The question here is which biaxial strain in the (001) plane brings the density of Zr2TiSiO8 (I-4m2) to 4.492 g/cm³, with a tolerance of 0.010 g/cm³. The runs were done with PBE in VASP 6.6.1. The set of possible settings is limited to -2, -1, 0, +1 and +2 %.

Starting at +2 %, we get 4.378 g/cm³. Because stretching a crystal usually lowers its density, a value that is too low calls for 0 % next. This run gives 4.498 g/cm³. That is within the tolerance, which ends the search after two runs.